## Finding the strain along [1-100] under uniaxial stress that gives WS2 (R3m) a set minimum direct gap

We want the strain along [1-100] under uniaxial stress at which the minimum direct gap of WS2 (R3m) reaches 2.541 eV, within 0.007 eV. DD-RSH-CAM calculations in the unnamed plane-wave code answer this. HSE06+D3 provides the relaxed structures. The calculations here start from them. Only a fixed set of settings is available: -2.4, -1.6, -0.8 and 0 %.

The first run, at 0 %, gives 2.492 eV. With the first run placed at the extreme end of the range and its result too low, the search could only move in one direction. −0.8 % was therefore tried next, giving 2.544 eV. We are within the tolerance now, and the search stops after two runs. The runs bracket the target. Interpolation places exactly 2.541 eV near −0.754 %.